The aim is to find the share of Se replaced by Te at which the lattice parameter c of Bi2SeO2 (I4/mmm) reaches 12.41 Å, within 0.03 Å. Calculations with SevenNet-l3i5 in SevenNet are used. Only the settings 0, 25, 50, 75 and 100 % are accessible to the calculations.

At 100 %, the first run yields 12.91 Å. With the value of the first run too high at the extreme setting, the search can proceed in one direction only. It continues with 50 %, giving 12.67 Å. The direction was right, the step too short. A run further on, at 0 %, gives 12.40 Å. This lies within the tolerance, and the search is complete. Interpolation between the runs places exactly 12.41 Å at about 1.9 %.

The table lists every run above in the order carried out.

| share replaced (%) | c (Å) |
|---|---|
| 100 | 12.91 |
| 50 | 12.67 |
| 0 | 12.40 |